### Density of BiFeO3 (R3c) as a function of strain along [0001] under uniaxial stress

Which strain along [0001] under uniaxial stress brings the density of BiFeO3 (R3c) to 7.969 g/cm³, within 0.004 g/cm³? MACE-MPA-0 calculations in MACE 0.3.16 are made at several settings to find out. Runs are available only at -1.5, -1, -0.5 and 0 %.

The run at -1.5 % comes first and gives 7.997 g/cm³. So far the value was too high. The next setting, -0.5 %, lies on the side indicated by the fact that stretching a crystal usually lowers its density. Its result was 7.939 g/cm³.

A linear estimate from the last two results puts the target near -1.02 %. The closest setting is -1 %, which gives 7.968 g/cm³. The target is reached at -1 %, with 7.968 g/cm³. In total, three runs were needed.